**LiBO2 (P2_1/c): finding the biaxial strain in the (001) plane that gives the wanted minimum direct gap**

Goal for LiBO2 (P2_1/c): find the biaxial strain in the (001) plane that gives a minimum direct gap of 9.646 eV, to within 0.009 eV. Runs are done in GPAW 26.7.0 at the GLLB-SC level. The crystal structures were relaxed beforehand with r2SCAN. We can set up runs at -1.5, -1, -0.5 and 0 % and at no other setting.

Beginning with 0 %, the value comes out at 9.751 eV. First run used the outermost setting, and the value was too high. That leaves settings on one side only. Next: -1 %, which gives 9.624 eV. With the target bracketed by -1 % and 0 %, -0.5 % is tried and gives 9.667 eV. Between -1 % and -0.5 % the result passes 9.646 eV, yet both miss the tolerance. There is no setting in between. Best available: -0.5 %, giving 9.667 eV. By a straight line between the two, the target would be reached at roughly -0.74 %.